One candidate at a time, RPBE calculations in Quantum ESPRESSO 7.5 give the band gap of 13 crystals that contain gallium, until one reaches 3.47 eV within 0.20 eV. Before these calculations, all structures had been relaxed with PBE.

The table below gives the known mean atomic mass for every candidate.

```
candidate           mean atomic mass (u)
AlGa2Sb3 (P3m1)                    88.62
AlGaSbAs (P3m1)                    73.35
Sc3GaO6 (R-3)                      30.06
ScAlGa2O6 (Cm)                     30.74
YGa3B4O12 (R32)                    26.67
AlGa2P3 (P3m1)                     43.23
LaLuGa2O6 (P4/mmm)                 54.93
AlGa2As3 (P3m1)                    65.20
Al7GaN8 (P3m1)                     23.17
YGa2BN4 (Pm)                       36.90
AlGa2N3 (P3m1)                     34.74
Lu2GaInO6 (P-6m2)                  63.05
Al3Ga2P5 (I-4m2)                   37.53
```

In crystals that contain gallium, the band gap is mostly smaller when the mean atomic mass is higher, as earlier results show. The search uses this trend to pick candidates.

The first candidate is AlGa2N3, with a band gap of 2.27 eV. With the value too low, Al7GaN8 follows, with a lower mean atomic mass of 23.17 u. It yields 3.45 eV. This crystal meets the target of 3.47 eV, found after two runs.